At what share of Sn replaced by Ge does the bulk modulus of SnTe (rock salt) come to 58 GPa within 1 GPa? I determined this with PBEsol calculations in GPAW 26.7.0. The available runs cover 0, 25, 50, 75 and 100 % and nothing in between.

Starting at 25 %, I obtain 49 GPa. Since the result is too low and one point gives no direction, I add a run at 75 %. It gives 55 GPa. From a straight line through the last two runs I expect the target near 100 %, so I go to 100 %, the closest available. The result is 58 GPa. This result meets the target within the tolerance, and three runs were enough.